# Searching among crystals that contain tin for a given effective electron mass

Which of 9 crystals that contain tin has an effective electron mass of 0.326 mₑ, within 0.010 mₑ? The effective electron mass is calculated with mBJ in VASP, one candidate at a time. Before these calculations, all structures had been relaxed with r2SCAN.

Earlier calculations supply the following values of band gap:

\begin{tabular}{lr}
\hline
candidate & band gap (eV) \\
\hline
BaCaSn2O6 (Amm2) & 2.61 \\
Si7SnC8 (F-43m) & 2.17 \\
ZrHfSn2S8 (C2/m) & 1.18 \\
ZnGe2SnO7 (C2) & 4.05 \\
CdSnAsP (Cc) & 0.74 \\
Mg2GeSnO6 (R3) & 5.12 \\
Si2SnPbO8 (Imm2) & 2.81 \\
Sr3HfSn2O9 (P4/mmm) & 3.62 \\
MgZnSn2As4 (Aem2) & 0.55 \\
\hline
\end{tabular}

Among crystals that contain tin, a larger band gap mostly goes with a larger effective electron mass, according to earlier results. The search uses this.

The search starts with Mg2GeSnO6: 0.421 mₑ. This is more than the target, which points toward a smaller band gap. ZnGe2SnO7, with 4.05 eV, gives 0.366 mₑ. The last two results, joined by a straight line, suggest a band gap of about 3.27 eV. Among the rest, Sr3HfSn2O9 (3.62 eV) is nearest. It gives 0.350 mₑ. A linear estimate from the last two results points to a band gap of about 2.98 eV. The nearest remaining candidate is Si2SnPbO8, at 2.81 eV, which gives 0.322 mₑ. This is the crystal that was looked for, and the search ends.